Crystals that contain germanium: a search by formation energy

The candidates are 13 crystals that contain germanium. The goal is a formation energy of -0.45 eV/atom, within 0.10 eV/atom. We calculate the formation energy of one candidate after another, with PBEsol in Quantum ESPRESSO. Each candidate's mean atomic mass is known in advance. It is given below.

<table>
<tr><th>candidate</th><th>structure</th><th>mean atomic mass (u)</th></tr>
<tr><td>Ti2SiGe</td><td>P-6m2</td><td>49</td></tr>
<tr><td>Zr2SiGeO8</td><td>Pm</td><td>34</td></tr>
<tr><td>SrCaScGeO6</td><td>F-43m</td><td>34</td></tr>
<tr><td>Cd4Si2GeSnN8</td><td>P1</td><td>51</td></tr>
<tr><td>BaSrGe2O6</td><td>P4/mmm</td><td>47</td></tr>
<tr><td>Ti3VSi2Ge2</td><td>Pmmm</td><td>49</td></tr>
<tr><td>Si3Ge5</td><td>R3m</td><td>56</td></tr>
<tr><td>HgGe4S5</td><td>I4/mmm</td><td>65</td></tr>
<tr><td>Ti4AlGeC2</td><td>P-6m2</td><td>39</td></tr>
<tr><td>ZnGeO3</td><td>Amm2</td><td>37</td></tr>
<tr><td>Fe2SiGe3</td><td>Fmm2</td><td>60</td></tr>
<tr><td>Cr6Ge5P</td><td>R32</td><td>59</td></tr>
<tr><td>Ti4Ni4Si3Ge</td><td>Pm</td><td>49</td></tr>
</table>

Earlier results for crystals that contain germanium show that a higher mean atomic mass mostly goes with a higher formation energy. We use this to choose.

SrCaScGeO6 is calculated first. Its formation energy is -2.66 eV/atom.

This is too low, so we need a higher mean atomic mass. Si3Ge5 has 56 u. Its result is 0.01 eV/atom.

Linear estimate for the mean atomic mass: about 52 u. Nearest remaining candidate: Cd4Si2GeSnN8, with 51 u. Result: -0.31 eV/atom.

This is too high, so we need a lower mean atomic mass. Ti3VSi2Ge2 has 49 u. Its result is -0.48 eV/atom.

So this is the crystal we wanted. It meets -0.45 eV/atom.